Picking a crystal by its band gap from crystals of space group P-43m

In this exercise I search 12 crystals of space group P-43m for a band gap of 1.764 eV, within 0.100 eV, calculating one candidate at a time with G0W0@PBE in VASP. Before these calculations, I relaxed the crystal structures with a different method, PBE.

The mean atomic mass is known for all candidates. The table below shows it.

| candidate | mean atomic mass (u) |
|---|---|
| Mg4HfN4 | 37 |
| SrLi3InTe4 | 82 |
| GaIn3P4 | 67 |
| AlGa3P4 | 45 |
| Ga4AsP3 | 56 |
| Li3SbS4 | 34 |
| Zr4Co4Sb3As | 87 |
| Al3BN4 | 18 |
| Mg4TiN4 | 22 |
| AlB3P4 | 23 |
| Ga3AlAs4 | 67 |
| Al3InN4 | 31 |

In earlier results for crystals of space group P-43m, the mean atomic mass and the band gap mostly move in opposite directions: a higher mean atomic mass usually means a smaller band gap. I let this guide the search.

1. The first candidate is Ga3AlAs4, and its band gap comes out as 1.195 eV.
2. This is too low, so I take a crystal with a lower mean atomic mass next: Ga4AsP3, whose mean atomic mass is 56 u. It gives 1.832 eV.

With this result I have found the crystal I was looking for.